Using VASP with PBEsol, we search for the biaxial strain in the (0001) plane at which the density of TiO2 (P3_121) equals 2.38 g/cm³, allowing 0.01 g/cm³. Runs can be performed at -2, -1, 0, +1 and +2 %, but not at any intermediate setting.

The first calculation, at 0 %, yields 2.24 g/cm³. The result so far is too low. Since stretching a crystal usually lowers its density, we move to -1 %, which gives 2.26 g/cm³. Going further in the same direction, to -2 %, yields 2.38 g/cm³. This lies within the tolerance, which completes the search.